Searching crystals of space group Cmc2_1 for a target density

This record follows a search through 12 crystals of space group Cmc2_1 for a density of 4.73 g/cm³, within 0.10 g/cm³. Each candidate is calculated in turn with LDA, using CP2K 2026.2.

Each candidate's mean atomic mass is known in advance and appears in the table below.

```
candidate  mean atomic mass (u)
NaSi2N3                   20.20
In2S3                     65.16
Cu2SiS3                   41.89
Si5Ge                     35.51
Al2O3                     20.39
Ga3AsN2                   52.02
Si2N2O                    20.04
Si3SnC2                   37.83
Mg3TeSe2                  59.74
AlGa2N3                   34.74
Ag2SiTe3                 104.44
ZrTe2                    115.47
```

For crystals of space group Cmc2_1, earlier results suggest that a higher mean atomic mass usually comes with a higher density, and the search follows this.

We start with ZrTe2. Its density is 6.56 g/cm³.

The result lies above the target, so the search moves to a lower mean atomic mass. In2S3, at 65.16 u, gives 4.74 g/cm³.

This crystal meets the target of 4.73 g/cm³, and the search stops after two runs.